The task is to find which of 9 films that contain silicon has a work function of 3.6 eV, give or take 0.1 eV. Each candidate is calculated in turn with PBE, using the unnamed plane-wave code. Here is the mean nearest-neighbour distance for each candidate, as found in earlier calculations.

| candidate | crystal structure | film | mean nearest-neighbour distance (Å) |
|---|---|---|---|
| NiSi(001) | Pnma | 5.6 Å | 2.2572 |
| TiVSi4(010) | Amm2 | 7.0 Å | 2.4535 |
| Ba3Al2Si2(010) | Immm | 10.2 Å | 2.8823 |
| Pt2SiGe(100) | – | 8 Å, Ge at the surface | 2.4733 |
| NiPdSi(10-10) | P-62m | 10.6 Å | 2.3511 |
| Pd2SiGe(010) | Pmc2_1 | 6.3 Å | 2.4555 |
| Mo2SiGe(100) | – | 10 Å, Mo at the surface | 2.5177 |
| Co2NiSi6(100) | I4/mmm | 3.8 Å | 2.2948 |
| CaSi2(11-20) | R-3m | 9.7 Å | 2.5527 |

Among films that contain silicon, a larger mean nearest-neighbour distance has mostly gone together with a smaller work function in earlier results, and the search makes use of this.

For Pt2SiGe(100), tried first, the work function is 4.9 eV. This is too high, so the next candidate should have a larger mean nearest-neighbour distance: Ba3Al2Si2(010), with 2.8823 Å. It gives 2.7 eV. This is too low, so the next candidate should have a smaller mean nearest-neighbour distance: CaSi2(11-20), with 2.5527 Å. It gives 3.6 eV. That result lies within the tolerance, which makes this crystal the one being sought. The search ends after three runs.